### Biaxial strain in the (001) plane and the minimum direct gap of PbTiO3 (P4mm)

For PbTiO3 (P4mm), the question was at which biaxial strain in the (001) plane its minimum direct gap would equal 4.03 eV, within 0.09 eV. It was answered with G0W0@PBE calculations run in ABINIT 10.8.3. The structures used here had first been relaxed with PBEsol. Runs were possible only at -3, -1.5, 0, +1.5 and +3 %.

At 0 %, the first result was 3.80 eV.

The value fell short of the target, and one run alone gave no direction. A run at -1.5 % followed and gave 4.23 eV. The search closed with no setting inside the tolerance. The results for -1.5 % and 0 %, two neighbouring settings, lay on either side of 4.03 eV. Of these, -1.5 % was closer, giving 4.23 eV. A linear estimate put the target at roughly -0.8 %.